To find the pressure that gives ZnHgS2 (P3m1) a density of 6.463 g/cm³ within 0.030 g/cm³, I ran Stillinger-Weber calculations in LAMMPS 22 Jul 2025. Runs are possible only at 0, 2, 4, 6 and 8 GPa.

Run one, at 0 GPa: 6.137 g/cm³. The value so far is too low. Since pressure raises the density, the next run was 2 GPa, which gave 6.275 g/cm³. The last two runs give a linear estimate of about 4.7 GPa. The next run is at 4 GPa, the nearest setting, and gives 6.406 g/cm³.

Still short of the target in the right direction. A run at 8 GPa, further on, gives 6.688 g/cm³. The results at 4 GPa and 8 GPa bracket the target. At 6 GPa, between them, the value is 6.541 g/cm³. Between the neighbouring settings 4 GPa and 6 GPa, the result crosses 6.463 g/cm³, but neither one is within the tolerance. So no available setting meets the target. The closest result is 6.406 g/cm³, from 4 GPa. Linear interpolation puts 6.463 g/cm³ at about 4.8 GPa.